The question is which pressure brings the lattice parameter a of Sc5In2N7 (I4/mmm) to 3.1576 Å, with a tolerance of 0.0030 Å. It is answered with PBEsol calculations in VASP 6.6.1. The available settings are limited to 0, 3, 6 and 9 GPa.

A first run at 0 GPa yields 3.1946 Å. The last result is too high. Given that pressure usually shortens the lattice parameters, the search moves to 6 GPa. This setting yields 3.1658 Å. The last two runs define a straight line that meets the target at about 7.7 GPa. Running at the nearest available setting, 9 GPa, gives 3.1527 Å. The target of 3.1576 Å lies between the results for the neighbouring settings 6 GPa and 9 GPa. Neither result is within the tolerance, so the search ends without a match. The closest is 9 GPa at 3.1527 Å, and linear interpolation places the target near 7.9 GPa.

The following table gives every run described above, in chronological order.

| pressure (GPa) | a (Å) |
|---|---|
| 0 | 3.1946 |
| 6 | 3.1658 |
| 9 | 3.1527 |